## Finding the strain along [100] under uniaxial stress at which Ni2AsBr (P-4m2) attains a chosen density

I sought the strain along [100] under uniaxial stress at which the density of Ni2AsBr (P-4m2) reaches 6.33 g/cm³ within 0.01 g/cm³, using PBEsol calculations in the unnamed plane-wave code. Calculations can be carried out only at the following settings: 0, +1.2, +2.4 and +3.6 %.

I began at +3.6 % and obtained 6.21 g/cm³.

It is known that stretching a crystal usually lowers its density. As my value so far was too low, I moved to +1.2 %, where the calculation gave 6.30 g/cm³.

A linear estimate from the last two runs places the target near +0.4 %. I therefore ran at 0 %, the closest setting available, and obtained 6.34 g/cm³.

This is close enough to 6.33 g/cm³ to fall within the tolerance, so no further runs were needed.